Search among crystals of space group P3m1 for a given band gap

We screen 8 crystals of space group P3m1 for a band gap of 2.23 eV, within 0.09 eV, calculating one candidate after another with r2SCAN in VASP 6.6.1. The volume per atom of each candidate is known from earlier calculations:

\begin{tabular}{lr}
\hline
candidate & volume per atom (Å³) \\
\hline
Ga2InAs3 & 24.6 \\
SiC2 & 8.9 \\
MgZn7O8 & 11.9 \\
Mg3BiSb & 27.0 \\
Al2BN3 & 9.0 \\
Ga4Sb3P & 26.6 \\
Ga3Sb2N & 22.9 \\
LaYN2 & 19.7 \\
\hline
\end{tabular}

Among crystals of space group P3m1, a larger volume per atom has mostly gone with a smaller band gap in earlier results. The search uses this as a guide. The band gap of Ga3Sb2N, the first candidate, comes out as 0.00 eV. Too low, so we move to a smaller volume per atom: Al2BN3, with 9.0 Å³, gives 3.66 eV. Since the value exceeds the target, LaYN2 follows, with a larger volume per atom (19.7 Å³) and a result of 2.19 eV. The result is within tolerance, and the search ends with this crystal after three runs.